Task: find which of 11 crystals of space group P3m1 has a Fermi velocity of 3.727 ×10⁵ m/s, within 0.080 ×10⁵ m/s. The Fermi velocity is calculated for one candidate at a time with PBE in FLEUR. Known mean atomic mass for all candidates:

| candidate | mean atomic mass (u) |
|---|---|
| BSbP2 | 49 |
| GeSn2C | 81 |
| MnCoPt | 103 |
| Ag2AuSn | 133 |
| MnCoPd | 73 |
| MnCoNi | 58 |
| Fe2CoNi | 57 |
| GaBBi2 | 125 |
| NiPtRu2 | 114 |
| CoNiPCl | 46 |
| AlInBiP | 95 |

For crystals of space group P3m1, the Fermi velocity is mostly higher where the mean atomic mass is higher, according to earlier results. The next candidate is chosen on this basis.

Starting with Ag2AuSn, the result is 10.762 ×10⁵ m/s. Since the value is too high, the next candidate is BSbP2, whose mean atomic mass is lower (49 u). Result: 3.697 ×10⁵ m/s. The crystal therefore meets the target 3.727 ×10⁵ m/s, which completes the search.